Using PBEsol in VASP 6.6.1, we look for the thickness of a film with (10-10) faces at which ZnSe (wurtzite) reaches a minimum direct gap of 2.3 eV, allowing 0.1 eV either way. Only a fixed set of settings is available for runs, namely 3.4, 6.9, 10.3 and 13.8 Å.

At 10.3 Å, the first calculation gives 1.7 eV. The value is too low, but one run does not show the direction. We try 3.4 Å next and get 2.3 eV. This is close enough to the target of 2.3 eV, which ends the search after two runs.